The task is to find the biaxial strain in the (0001) plane at which WMoS4 (P-3m1) has a minimum direct gap of 1.780 eV, to within 0.020 eV, using calculations with LDA in GPAW. The structures entering these calculations come from an earlier relaxation with PBE+D3(BJ). The calculations in this exercise can only be run at the following settings: -3, -2, -1 and 0 %.

As a starting point we take 0 %, and the result is 1.520 eV. Run one took an extreme setting and fell short. Settings on one side are all that is left. Trying −1 % gives 1.639 eV.

A linear estimate from the last two runs puts the target at roughly −2.2 %. The nearest setting available is −2 %, which gives 1.766 eV. That is close enough to the target of 1.780 eV, and the search stops after three runs.